## Tuning the strain normal to the plane of Al3P2N (P3m1) by biaxial strain in the (0001) plane

For Al3P2N (P3m1), the biaxial strain in the (0001) plane is adjusted until the calculated strain normal to the plane lies within 0.10 % of 0.77 %. All runs use LDA in CP2K. Calculations are available only at the following settings: -3, -1.5, +1.5 and +3 %.

Run 1: at +1.5 %, result −0.70 %. It is known that a crystal that is stretched in a plane usually gets thinner across it. With the present value too low, the next run uses −1.5 % and gives 0.75 %. The tolerance is met, and no further runs are needed. The search took two runs.